**Screening crystals of four elements for a set value of band gap**

Which of 15 crystals of four elements has a band gap of 5.605 eV, within 0.100 eV? The band gap is calculated with HSEsol in VASP 6.6.1, one candidate at a time. Prior to the calculations, each structure was relaxed using PBEsol. For all candidates, the mean atomic mass is known in advance. The values are as follows.

| candidate | structure | mean atomic mass (u) |
|---|---|---|
| In2SiGeO7 | Cm | 40 |
| ScTlSeS | P2_1/m | 90 |
| CdPb2SeS2 | P3m1 | 112 |
| AlFeBi2O6 | R3 | 60 |
| Sr2TiSnO6 | Pmm2 | 44 |
| LuIn2BiO6 | P-3m1 | 71 |
| YScAl2O6 | P-3m1 | 28 |
| HfTiPb2O6 | Pmm2 | 74 |
| K4ZnAsP | R3m | 47 |
| AlFeBi2O6 | R-3 | 60 |
| LaNbSi2O8 | I-4m2 | 35 |
| AlGaCu2O4 | P-3m1 | 36 |
| YSc2Ga3N6 | P3m1 | 39 |
| BePb2SeS2 | P3m1 | 94 |
| MgScInC2 | P-4m2 | 42 |

In earlier results for crystals of four elements, the mean atomic mass and the band gap mostly move in opposite directions: a higher mean atomic mass comes with a smaller band gap. The search uses this.

CdPb2SeS2 is calculated first and gives a band gap of 1.018 eV. This is too low, so a crystal with a lower mean atomic mass is next: LaNbSi2O8, with 35 u. It gives 3.876 eV. The result falls short of the target. The next candidate should have a lower mean atomic mass, and YScAl2O6, at 28 u, is chosen. It yields 5.564 eV. The result matches the target of 5.605 eV within the tolerance. This crystal is the one looked for.